### The electron affinity of films with (110) faces that contain selenium and the search for a set value

The task: find, among 14 films with (110) faces that contain selenium, one with an electron affinity of 4.36 eV, to within 0.07 eV. Each candidate is calculated separately with PBE in the unnamed plane-wave code.

From earlier calculations, the mean nearest-neighbour distance of each candidate is known:

| candidate | crystal structure | film | mean nearest-neighbour distance (Å) |
|---|---|---|---|
| HfPtSe2S2(110) | Imm2 | 5.3 Å | 2.423 |
| MgSe(110) | rock salt | 9.7 Å | 2.657 |
| HgCdSe2(110) | Pmn2_1 | 11.4 Å | 2.634 |
| Cd2TeSe(110) | – | 9 Å, Te at the surface | 2.670 |
| AlAgSe2(110) | I-42d | 4.3 Å | 2.410 |
| Pb2SeS(110) | P4mm | 18.4 Å | 2.837 |
| Ga2Ag2SeS3(110) | – | 8 Å, Se at the surface | 2.370 |
| SnPb3Te3Se(110) | P4/mmm | 6.4 Å | 2.967 |
| PbSe(110) | rock salt | 13.2 Å | 2.906 |
| Sn4PbTe4Se(110) | I4mm | 12.8 Å | 2.967 |
| Pb6Te2SeS3(110) | P2/m | 11.5 Å | 2.870 |
| SnSeS(110) | Imma | 8.1 Å | 2.586 |
| HgSe(110) | zinc blende | 15.5 Å | 2.664 |
| SnSe2(110) | I-42d | 22.3 Å | 2.545 |

Earlier results for films with (110) faces that contain selenium give a useful rule. A larger mean nearest-neighbour distance mostly comes with a smaller electron affinity. So the mean nearest-neighbour distance guides the choice. The search begins with SnSeS(110), which gives 5.16 eV. Too high. We move to a larger mean nearest-neighbour distance and pick Pb2SeS(110), whose mean nearest-neighbour distance is 2.837 Å. This gives 3.51 eV. A straight line through the last two results reaches the target at a mean nearest-neighbour distance near 2.708 Å. The closest candidate still left is Cd2TeSe(110) (2.670 Å), which gives 4.02 eV. The result is below the target. Next: a crystal with a smaller mean nearest-neighbour distance, namely HgCdSe2(110) (2.634 Å). Result: 4.81 eV. From a straight line through the two most recent points, a mean nearest-neighbour distance of about 2.655 Å is expected to meet the target. Among those left, MgSe(110) (2.657 Å) is nearest, and its result is 4.06 eV. The search ends here without a match. The results so far and the search rule place the wanted mean nearest-neighbour distance between 2.634 Å and 2.657 Å. No untried candidate falls in that range. The closest result is that of MgSe(110), at 4.06 eV.